The aim is to identify, among 9 crystals of space group Pmmm, one with a maximum atomic spin moment of 2.491 μB (within 0.070 μB), calculating candidates one after another with PBE in GPAW 26.7.0. Before these calculations, the structures had been relaxed with PBEsol. Earlier calculations provide the density of states near the Fermi level of each candidate, as given in the table below.

```
candidate	DOS within 0.2 eV of the Fermi level (states/eV per atom)
FeCoNiPd	0.7
Mn2FePd3	0.7
AlCoNiIr	1.2
Co2NiPt	1.1
FeCo3	1.0
MnFeCoPd	0.9
MnFeCoNi	1.3
FeNi2Pt	1.0
Co2Ni4PdPt	1.4
```

Earlier results for crystals of space group Pmmm show that those with a higher density of states near the Fermi level mostly have a smaller maximum atomic spin moment. This trend guided the choice of candidates.

1. For FeCoNiPd, the first candidate, the result is 2.846 μB.
2. Too high. A crystal with a higher density of states near the Fermi level is chosen, MnFeCoPd (0.9 states/eV per atom), and gives 3.378 μB.
3. This step, to MnFeCoPd, took the result away from the target despite the rule of thumb, and the density of states near the Fermi level is therefore not all that matters. As the value is above the target, AlCoNiIr is chosen next for its higher density of states near the Fermi level of 1.2 states/eV per atom, and it gives 1.084 μB.
4. Below target. Next is FeCo3, chosen for its lower density of states near the Fermi level (1.0 states/eV per atom), with the result 2.461 μB.

The search thus ends with this crystal, which meets the target within the tolerance.